Searching among crystals of three elements for a chosen estimated Vickers hardness

The task is to find which of 12 crystals of three elements has an estimated Vickers hardness of 2.5 GPa, give or take 0.5 GPa. Each candidate is calculated in turn with SevenNet-l3i5+D3(BJ), using SevenNet.

The starting point is the formation energy of each candidate, which earlier calculations have already supplied:

```json
[
  {"candidate": "GaInP2", "structure": "P3m1", "formation energy (eV/atom)": -0.26},
  {"candidate": "GaAlN2", "structure": "P3m1", "formation energy (eV/atom)": -1.07},
  {"candidate": "Si3Sn3N8", "structure": "Imm2", "formation energy (eV/atom)": -0.37},
  {"candidate": "Ga2InSb3", "structure": "P6_3mc", "formation energy (eV/atom)": -0.05},
  {"candidate": "Ga2InP3", "structure": "P6_3mc", "formation energy (eV/atom)": -0.29},
  {"candidate": "Ga2InAs3", "structure": "P6_3mc", "formation energy (eV/atom)": -0.24},
  {"candidate": "Al4GaP5", "structure": "I-4", "formation energy (eV/atom)": -0.56},
  {"candidate": "Al4SbAs3", "structure": "P3m1", "formation energy (eV/atom)": -0.32},
  {"candidate": "Ga2InN3", "structure": "P6_3mc", "formation energy (eV/atom)": -0.35},
  {"candidate": "Ga2AsP", "structure": "P-4m2", "formation energy (eV/atom)": -0.36},
  {"candidate": "Al5GaN6", "structure": "P31m", "formation energy (eV/atom)": -1.39},
  {"candidate": "Ga3In4As7", "structure": "R3m", "formation energy (eV/atom)": -0.21}
]
```

Among crystals of three elements, a higher formation energy has mostly gone together with a lower estimated Vickers hardness in earlier results, and the search makes use of this.

We start with Ga2InAs3. Its estimated Vickers hardness is 3.8 GPa. To bring the value down toward the target, we take Ga3In4As7, with a higher formation energy of −0.21 eV/atom. Its result is 3.7 GPa. The result is above the target. Turning to a crystal with a higher formation energy, we pick Ga2InSb3 (−0.05 eV/atom) and get 2.2 GPa. The target of 2.5 GPa has now been reached closely enough, and this crystal ends the search after three runs.